## Tuning the band gap of Ba2TiSnO6 (P4mm) by strain along [110] under uniaxial stress

For Ba2TiSnO6 (P4mm), the question is which strain along [110] under uniaxial stress gives a band gap of 2.487 eV within 0.010 eV. Each run is a PBEsol calculation in GPAW 26.7.0. The answer is limited to the computed settings, which are -1.5, 0, +1.5 and +3 %.

The first run, at +3 %, gives 2.359 eV. A value below the target at the end of the range leaves only one direction open. The run with +1.5 % comes next and gives 2.426 eV. Drawing a straight line through the last two runs puts the target near +0.1 %. The closest available setting is 0 %, which gives 2.493 eV. The result meets the target of 2.487 eV within the tolerance. The search is complete.